We look among 9 crystals that contain carbon for one whose effective hole mass equals 0.4 mₑ to within 0.1 mₑ. Each candidate in turn receives a PBE calculation in CP2K. We take the crystal structures from relaxations carried out beforehand with r2SCAN. Earlier calculations give the band gap of each candidate, as the following table lists.

| candidate | structure | band gap (eV) |
|---|---|---|
| CaCO3 | R-3c | 5.122 |
| HfSi5C6 | P3m1 | 1.127 |
| CaAl2C2 | P-3m1 | 0.808 |
| CaCd3C4O12 | P-1 | 3.118 |
| ZrSiC2 | P6_3mc | 0.735 |
| Si5SnC6 | Pm | 0.921 |
| Si11C | C2 | 0.500 |
| CaCdC2O6 | P2_1/c | 3.856 |
| HfSiC2 | P6_3mc | 1.147 |

The choice of candidates draws on earlier results for crystals that contain carbon: within this group, a larger effective hole mass mostly accompanies a larger band gap.

We take Si5SnC6 first and obtain an effective hole mass of 0.6 mₑ.

We are above the target and move to ZrSiC2, whose band gap of 0.735 eV is smaller. This gives 0.2 mₑ.

This result is too low, so we turn to a crystal with a larger band gap: CaAl2C2, whose band gap is 0.808 eV. It gives 0.5 mₑ.

The result meets the target of 0.4 mₑ, so this crystal is the one sought.